We want the strain along [110] under uniaxial stress at which CuBSe2 (I-42d) has a band gap of 1.379 eV, to within 0.010 eV. To find it we run PBEsol in the unnamed plane-wave code at several settings. Only -3, -1.5, 0, +1.5 and +3 % are available as settings for a run.

Starting point: 0 %, which gives 1.353 eV. That is too low, and a single run does not tell us which way to go, so we make a second run at +1.5 %. It gives 1.276 eV. We moved in the wrong direction. The next run is at −1.5 %, on the other side, and gives 1.416 eV. The search ends without a match. The target of 1.379 eV lies between the results for −1.5 % and 0 %, which are neighbouring settings, but neither result is within the tolerance. The closer one is 0 %, with 1.353 eV. A straight line between the two results reaches the target at about −0.6 %.